### Screening crystals of space group C2/m for a target Debye temperature

Target: a Debye temperature of 433 K within 5 K, among 11 crystals of space group C2/m. Each candidate is calculated in turn with MEAM in LAMMPS. Each candidate's mean nearest-neighbour distance is already known from earlier calculations:

```
candidate	mean nearest-neighbour distance (Å)
MnFeNi2	2.527
NiCu6	2.531
CoNi2	2.490
Cu6Pt	2.550
Co3Pd	2.524
CoCu4	2.538
CoCu2	2.516
Ni5Pt	2.504
FeCo2Ni2	2.491
MnFe6	2.483
Co3Ni2	2.493
```

In earlier results for crystals of space group C2/m, mean nearest-neighbour distances and Debye temperatures mostly move in opposite directions: a larger mean nearest-neighbour distance usually means a lower Debye temperature. This guides the choice. For Co3Pd, the first candidate, Debye temperature is 532 K. The result is too high, which points to a larger mean nearest-neighbour distance. The next candidate is therefore Cu6Pt, with a mean nearest-neighbour distance of 2.550 Å, and it gives 301 K. The last two results, joined linearly, point to a mean nearest-neighbour distance of about 2.535 Å. Of those left, CoCu4 is closest (2.538 Å). Result 367 K. A straight line through the last two results puts the target at a mean nearest-neighbour distance of about 2.526 Å. Nearest among those left is MnFeNi2 (2.527 Å), giving 417 K. No match found. The wanted crystal should have a mean nearest-neighbour distance from 2.524 Å to 2.527 Å, and none of the remaining candidates lies there. The nearest result was that of MnFeNi2, 417 K.